**Finding the pressure at which TiVGe2 (Pmmm) reaches a target volume per atom**

We look for the pressure at which TiVGe2 (Pmmm) has a volume per atom of 14.725 Å³. A difference of 0.030 Å³ is allowed. The runs use PBEsol in VASP. Only a fixed set of settings can be used. These are 0, 1.5, 3, 4.5 and 6 GPa.

We start at 6 GPa. The result is 14.152 Å³.
With the value too low, and knowing that pressure lowers the volume per atom, we choose 4.5 GPa. This run gives 14.284 Å³.
We draw a straight line through the last two results. It meets the target near -0.5 GPa. We run at 0 GPa, the closest setting, and get 14.724 Å³.
The value matches 14.725 Å³ within the tolerance, and no further run is needed.

The next table gives every run from this text, from first to last.

```
pressure (GPa)  volume per atom (Å³)
6                             14.152
4.5                           14.284
0                             14.724
```